Using r2SCAN in GPAW 26.7.0, I search for the share of S replaced by Se at which the band gap of LiS (P6_3/mmc) equals 1.05 eV, within 0.04 eV. The settings at which I am able to carry out runs are 0, 25, 50, 75 and 100 %.

The first run, at 50 %, gives 0.82 eV. That is too low, and a single run does not tell me which way to go, so I make a second run at 0 %. It gives 1.36 eV. A linear estimate based on the last two runs gives about 29 %. Since 25 % is the nearest setting available, I run it and find 1.04 eV. The result is close enough to the target, so I end the search after three runs.